The question addressed here is which pressure gives MoO2 (P4_2/mnm) a lattice parameter a of 4.6537 Å, to within 0.0040 Å. Runs are carried out with PET-OMat-S in UPET. The set of permitted settings is limited to 0, 3, 6 and 9 GPa, and any run must use one of these.

A first calculation at 9 GPa returns 4.6296 Å.

It is known that pressure usually shortens the lattice parameters. With the present value too low, the search therefore moves to 3 GPa, which returns 4.6749 Å.

On a linear estimate from the two most recent runs, the target lies near 5.8 GPa. A run at 6 GPa, the nearest available setting, gives 4.6514 Å.

This falls within tolerance, so the search is complete after three runs.

All runs discussed in this section are collected in the table below, in chronological order.

| pressure (GPa) | a (Å) |
|---|---|
| 9 | 4.6296 |
| 3 | 4.6749 |
| 6 | 4.6514 |